### GaAs (zinc blende): adjusting strain along [110] under uniaxial stress to reach a given volume per atom

We looked for the strain along [110] under uniaxial stress that brings the volume per atom of GaAs (zinc blende) to 22.63 Å³ (tolerance 0.01 Å³), calculating with bond-order in LAMMPS 22 Jul 2025. The settings open to us are limited to -0.8, 0, +0.8 and +1.6 %.

At 0 % the result is 22.71 Å³.

The current value is too high. As stretching a crystal usually gives it more volume, -0.8 % is the sensible next step, and it gives 22.63 Å³. That meets the tolerance, and the search finishes after two runs.